The target is an in-plane stress of 4.2 GPa for WMo (Cmme), within 1.0 GPa. The setting to vary is biaxial strain in the (010) plane. Each run uses MACE-MPA-0 in MACE. The settings at which a calculation may be performed are restricted to -2, -1, +1 and +2 %.

The first result is -12.0 GPa. It comes from the run at -2 %. So far the result was too low. It is known that more stretching needs more tensile stress. That pointed to +1 % as the next setting. The run gave 4.9 GPa. The target is met within the tolerance. That ends the search after two runs. The runs can be interpolated. They place the exact value of 4.2 GPa near +0.88 %.